The aim is to find, among 12 crystals that contain phosphorus, one whose Debye temperature comes to 318.93 K, within 7.00 K. I ran PBEsol in VASP for one candidate at a time. For reference, this table shows the volume per atom of each candidate from earlier calculations.

```
candidate,volume per atom (Å³)
AlIn3Sb2P2 (R3m),28.469
Al3InP4 (I-42m),21.548
AlGa2InP4 (I-42m),21.396
GaP (Pa-3),18.358
Ni2AsP (P-6m2),13.005
Y3ScP4 (Pm-3m),21.091
Y4As3P (Pm-3m),23.324
AlIn4P5 (R3m),24.352
Ga5As4P (Imm2),22.127
OsP4 (P2_1/c),15.313
Al5SbAs3P (Cm),23.539
Nb2AsP (Imm2),16.332
```

The choice of candidates follows earlier results for crystals that contain phosphorus: there, those whose volume per atom is larger mostly have a Debye temperature that is lower.

First I calculated Al3InP4 and got 440.19 K. The result was above the target, so the next run was AlIn3Sb2P2, with its larger volume per atom of 28.469 Å³. It gave 242.08 K. From a linear estimate through the last two results, the target lies near a volume per atom of 25.784 Å³. The closest remaining candidate is AlIn4P5, at 24.352 Å³. It gave 321.04 K. That matches the target of 318.93 K within the tolerance, which makes this crystal the one sought. The search took three runs.